# Selecting a crystal with a target ionisation energy from films that contain tellurium

From 14 films that contain tellurium, a crystal with an ionisation energy of 4.820 eV, within 0.070 eV, was sought. Each candidate was calculated individually with PBEsol in SIESTA 5.4.2. Before the properties were calculated, each structure had been relaxed at the PBE level.

Previously calculated values of the band gap for the candidates are summarised below.

| candidate | crystal structure | film | band gap (eV) |
|---|---|---|---|
| BeTe(11-20) | wurtzite | 4.0 Å | 2.918 |
| Ge2TeS(010) | Cm | 8.1 Å | 0.921 |
| Ge2SnTe2Se(11-20) | P3m1 | 8.5 Å | 0.745 |
| CdTe(10-10) | P3_221 | 5.3 Å | 1.060 |
| AuGe2SbTe5(11-20) | P3m1 | 4.3 Å | 0.277 |
| PtBiTe(001) | P2_13 | 6.8 Å | 0.277 |
| GeSn2Te2Se(11-20) | P3m1 | 6.5 Å | 0.606 |
| LaSbTe(100) | P4/nmm | 8.8 Å | 0.180 |
| AgInTe2(11-20) | R3m | 4.7 Å | 1.546 |
| Ge2BiSbTe5(010) | Cm | 12.3 Å | 0.667 |
| In2TeS(100) | Pmn2_1 | 4.3 Å | 1.115 |
| Zn4CdTeS4(010) | R3m | 4.0 Å | 2.817 |
| Ca4TeCI2(010) | C2/m | 8.3 Å | 1.196 |
| Mg4TeSe3(11-20) | R3m | 6.5 Å | 2.392 |

Among films that contain tellurium, earlier results showed that the ionisation energy was mostly higher where the band gap was larger, and candidates were chosen accordingly. Starting with Ge2TeS(010), we obtained 4.916 eV. Since the value exceeded the target, the next candidate had a smaller band gap. This was Ge2SnTe2Se(11-20) (0.745 eV), which gave 4.821 eV. This crystal met the requirement, and the search ended after two runs.